Among 10 crystals of space group P2/c that contain germanium, one with a volume per atom of 15.16 Å³ within 0.20 Å³ is sought. PBEsol calculations in VASP treat one candidate at a time.

Each candidate with its known mean atomic mass:

| candidate | mean atomic mass (u) |
|---|---|
| GeSnO4 | 42.56 |
| ZrGeO4 | 37.98 |
| Hf2SiGeO8 | 48.81 |
| Ti2SiGe3 | 56.95 |
| Ti2TaGe3 | 82.43 |
| HfGeO4 | 52.52 |
| NbGeO4 | 38.26 |
| Ti2Si3Ge | 42.10 |
| ZrGe3O8 | 36.43 |
| TiSiGe | 49.53 |

Among crystals of space group P2/c that contain germanium, a higher mean atomic mass has mostly gone with a larger volume per atom in earlier results. The choice of the next candidate relies on this, within crystals of space group P2/c that contain germanium only.

1. Starting with TiSiGe, the calculated volume per atom is 14.65 Å³.
2. Too low: the search moves to a higher mean atomic mass, choosing Ti2SiGe3 (56.95 u). The result is 15.07 Å³.

The search stops here, since this crystal meets the target. Total: two runs.